Strain along [001] under uniaxial stress as a means of setting the band gap of Sr2TiSnO6 (I4/m)

This study seeks the strain along [001] under uniaxial stress that brings the band gap of Sr2TiSnO6 (I4/m) to 3.03 eV, within 0.01 eV, by means of PBEsol calculations with SIESTA. In the present work, only the settings -1.6, -0.8, 0, +0.8 and +1.6 % were accessible to calculation.

A first calculation is made at 0 %, giving 2.97 eV. The value lies below the target. To establish the direction of change, a second run at +1.6 % is made, giving 2.92 eV. A linear estimate based on the last two runs places the target near -1.92 %. The closest available setting is -1.6 %, which yields 3.04 eV. The result agrees with the target of 3.03 eV within the tolerance, which concludes the search.